Which of 13 films with (110) faces that contain tin has an ionisation energy of 4.42 eV, within 0.10 eV? The ionisation energy is calculated with PBEsol in VASP, one candidate at a time.

The following values of band gap for the candidates come from earlier calculations.

```
candidate         crystal structure                     film  band gap (eV)
Sn2SeS3(110)                   Imm2                    5.2 Å          1.048
Ca3SnH2(110)                   Cmcm                   20.7 Å          0.187
GeSn(110)               zinc blende          8.6 Å, H-capped          0.671
Sn(110)                     diamond         11.6 Å, H-capped          0.301
PbSnS2(110)                  P4/mmm                    8.7 Å          0.197
ZnSnAs2(110)                  I-42d                    4.1 Å          0.862
SnSe(110)                         –   8 Å, Se at the surface          0.609
HfSnO4(110)                  I4_1md                    9.6 Å          2.354
SnO2(110)                  I4_1/amd                    4.3 Å          1.298
TiSnSe4(110)                   Imma                   10.4 Å          0.455
Mg2Sn(110)             antifluorite                    9.5 Å          0.283
ZnSnP2(110)                   I-42d                    7.9 Å          0.630
Be5Sn5As4P6(110)                  –  10 Å, As at the surface          0.222
```

For films with (110) faces that contain tin, earlier results show that the ionisation energy is mostly higher when the band gap is larger, so the next candidate is chosen with that in mind. The search starts with Mg2Sn(110), which gives 3.77 eV. That lies below the target. Choosing a larger band gap leads to SnSe(110), at 0.609 eV, which gives 4.56 eV. That is too high, so a crystal with a smaller band gap comes next: TiSnSe4(110), with 0.455 eV. It gives 5.73 eV. The result for TiSnSe4(110) moved away from the target, against the rule of thumb, so band gap is not all that counts. The search goes on. Since the value is too high, Sn(110) follows, with its smaller band gap of 0.301 eV. The result is 4.45 eV. It is therefore the crystal that was sought, and no further candidates need checking.